Finding the biaxial strain in the (010) plane that gives Ag2HgSiTeSe3 (Cm) the right minimum direct gap

The aim here is to find the biaxial strain in the (010) plane at which the minimum direct gap of Ag2HgSiTeSe3 (Cm) reaches 0.894 eV, within 0.006 eV. Calculations with HSE06 in VASP provide the answer. Because runs can only be performed at -1.5, -0.75, 0, +0.75 and +1.5 %, the question comes down to choosing among these settings.

To begin with, a run at +1.5 % gives 0.813 eV. Since the opening run was already at an extreme setting and fell short, the search could only move in one direction from there. It turned next to 0 %, which yields 0.898 eV. This is within the tolerance of the target value, so no further runs are needed.